### Identification of a crystal with the required effective hole mass among crystals that contain selenium

The effective hole mass is calculated with revPBE+D3(BJ) in CP2K for one candidate at a time, until one of 8 crystals that contain selenium gives 0.7 mₑ within 0.1 mₑ. Values of band gap already calculated for the candidates are collected in the following table.

```
candidate   structure  band gap (eV)
Cd5TeSe4        I-4m2           0.58
CdPbTeSe         P3m1           0.63
LiGaSe2          Ima2           0.46
AgBiTeSe          R3m           0.59
Zn5CdSeS5        P3m1           1.42
Mg5TeSe4        I-4m2           2.02
Zn2Cd3SeS4        R3m           0.72
As2Se3           C2/m           0.32
```

For crystals that contain selenium, earlier calculations indicate that the effective hole mass is mostly larger where the band gap is larger. Candidates are selected with this in mind.

1. Zn5CdSeS5 is calculated first, giving 0.4 mₑ.
2. Since the value is too low, Mg5TeSe4 is calculated next for its larger band gap of 2.02 eV. The result is 0.7 mₑ.

The crystal sought is thus identified after two runs.